Using PBEsol in the unnamed code, we look for the share of Al replaced by Cu that brings the shear modulus of Al (fcc) to 54 GPa, within 2 GPa. You may choose only among 0, 25, 75 and 100 %, since no other settings can be run.

A first calculation at 25 % yields 40 GPa.

We are below the target, but one run cannot tell us the direction. A second run at 75 % gives 54 GPa.

This meets the tolerance, and the search finishes.